Our goal was a volume per atom of 11.059 Å³, within 0.030 Å³, for Zr4HfO10 (R-3m). The question was which pressure gave this, and we found out by calculation with SevenNet-l3i5 in SevenNet. We restricted ourselves to 0, 3, 6 and 9 GPa, because no calculations could be carried out at any other setting.

We began with a run at 0 GPa, which gave 11.283 Å³. At this point the value was too high. We knew that pressure lowers the volume per atom, so we chose 3 GPa as the next setting, on the side that this pointed to. It gave 11.143 Å³. From the last two points, a straight line gave about 4.8 GPa for the target. The nearest available setting was 6 GPa. It gave 11.010 Å³. Neither 3 GPa nor 6 GPa gave a result within the tolerance, although the target of 11.059 Å³ fell between them, and no setting lay between these two. The best we could do was 6 GPa, at 11.010 Å³. Drawing a straight line between the two results, we estimated that the target would be reached at about 4.9 GPa.